# Screening crystals that contain cadmium by effective electron mass

Which crystal, of 11 crystals that contain cadmium, reaches an effective electron mass of 0.05 mₑ, within 0.01 mₑ? Candidates are calculated singly with PBEsol in GPAW 26.7.0.

Earlier calculations give the band gap of each candidate:

| candidate | structure | band gap (eV) |
|---|---|---|
| Cd4Te3Se | I-42m | 0.6 |
| BeCdSi2As4 | I-4 | 1.0 |
| Cd2SeS | R3m | 0.6 |
| KCdCuS2 | I-4m2 | 0.9 |
| GaCd2CuS4 | I-42m | 0.6 |
| Cd4TeSeS2 | I-4 | 0.7 |
| Mg3CdO4 | Pm | 1.7 |
| Zn3CdTe2Se2 | Cmm2 | 0.7 |
| CaMgCdO3 | C2/m | 1.7 |
| Mg3Cd3P4 | P-42m | 0.4 |
| Al2CdTe2Se2 | C2 | 1.5 |

The choice is guided by earlier results for crystals that contain cadmium: where the band gap is larger, the effective electron mass is mostly larger as well.

1. The first candidate is Zn3CdTe2Se2, with an effective electron mass of 0.08 mₑ.
2. Since the value is too high, Cd4Te3Se is tried next for its smaller band gap of 0.6 eV. It gives 0.05 mₑ.

A match. Search finished after two runs.